We look among 10 crystals of space group P-6m2 for one whose Young's modulus equals 58.62 GPa to within 10.00 GPa. Each candidate in turn receives a PET-MAD-S 1.6 calculation in UPET. For each candidate, the mean nearest-neighbour distance is already known from previous calculations. The table collects these values.

```
candidate   mean nearest-neighbour distance (Å)
Sc2TiAgN4                                2.0565
LiY6Al                                   3.3242
KZrPBr2                                  2.7474
Ba2Ag2CS                                 2.7079
NaNbSeS                                  2.6281
TiW2CN2                                  2.1612
La2Be3Sb4                                2.5763
Ba2Ag2BiAs                               3.0280
Y2Nb2SeSN4                               2.2149
TaMoC2                                   2.2121
```

The choice of the next candidate follows a trend seen in earlier results for crystals of space group P-6m2: a larger mean nearest-neighbour distance mostly comes with a lower Young's modulus. A first calculation, for Y2Nb2SeSN4, returns 138.89 GPa. Too high a value calls for a larger mean nearest-neighbour distance. With 2.5763 Å, La2Be3Sb4 fits, and its calculation yields 54.65 GPa. Here the result agrees with the target of 58.62 GPa, which identifies this crystal as the one sought.